So we have 11 crystals of space group C222 to pick from. Target formation energy: -0.73 eV/atom, tolerance 0.10 eV/atom. Calculations are PBEsol in GPAW, one crystal at a time. First, the mean nearest-neighbour distance of each candidate. These come from earlier calculations.

```
candidate    mean nearest-neighbour distance (Å)
Zr2HfGeO8                                 1.9776
Hf2TaSi2Ge4                               2.6561
Sn2Se6C                                   2.2454
GaInSb2                                   2.8705
ZrNb3O8                                   2.0080
Zn5TeSeS3                                 2.3795
Sn2CO6                                    1.6270
Hf3VSi4Ge4                                2.6103
Na2Zn3GeAs4                               2.6702
In8CdAu                                   2.8396
AuPdSn8                                   2.7933
```

In crystals of space group C222, earlier results link the two. A larger mean nearest-neighbour distance mostly means a higher formation energy. We let that steer the choice.

1. Start with Hf2TaSi2Ge4. It comes out at -0.51 eV/atom.
2. Above target. Next is Hf3VSi4Ge4, whose mean nearest-neighbour distance is smaller, at 2.6103 Å. We get -0.49 eV/atom.
3. With Hf3VSi4Ge4 we drifted away from the target. So there's more to it than the mean nearest-neighbour distance. Let's continue. We are above the target, so the next crystal should have a smaller mean nearest-neighbour distance. Zn5TeSeS3 fits, with 2.3795 Å, and gives -0.68 eV/atom.

That is within the tolerance of the target. So we have found it, after three runs.